# Selecting a crystal by substitution energy among sulfur-doped crystals that contain selenium

We seek, among 12 sulfur-doped crystals that contain selenium, one whose substitution energy is -0.52 eV within 0.02 eV, calculating the substitution energy of one candidate at a time with r2SCAN+D3(BJ) in the unnamed plane-wave code. Earlier calculations give the following values of change in volume per atom for the candidates.

```
candidate   crystal structure                     defect  change in volume (%)
Pt5Te2Se8                C2/m  S-doped, cell of 30 atoms                  -0.2
AuSe                     C2/m  S-doped, cell of 24 atoms                  -0.7
Bi2Se3                   R-3m  S-doped, cell of 35 atoms                  -0.6
Bi3Se4                   R-3m  S-doped, cell of 28 atoms                  -0.7
Sb2Te2Se                 R-3m  S-doped, cell of 65 atoms                  -0.3
Sb8Se3                   R-3m  S-doped, cell of 33 atoms                  -0.6
Cu2ZnSnSe4                I-4  S-doped, cell of 40 atoms                  -0.7
AlCuSe2                 I-42d  S-doped, cell of 32 atoms                  -1.0
In3Se4                   R-3m  S-doped, cell of 28 atoms                  -0.7
Bi3SbTe5Se                R3m  S-doped, cell of 40 atoms                  -0.4
HfSe2               CdI2 type  S-doped, cell of 27 atoms                  -0.6
ZrHfTe2Se2               P2/m  S-doped, cell of 24 atoms                  -1.2
```

Trend for sulfur-doped crystals that contain selenium from earlier results: larger change in volume per atom, mostly higher substitution energy. The candidates are chosen accordingly.

First, S-doped Cu2ZnSnSe4. Result: -0.32 eV.

Since the last result is too high, the next candidate has a smaller change in volume per atom: S-doped AlCuSe2, at -1.0 %, giving -0.53 eV.

The target is -0.52 eV, and this crystal meets it. Total: two runs.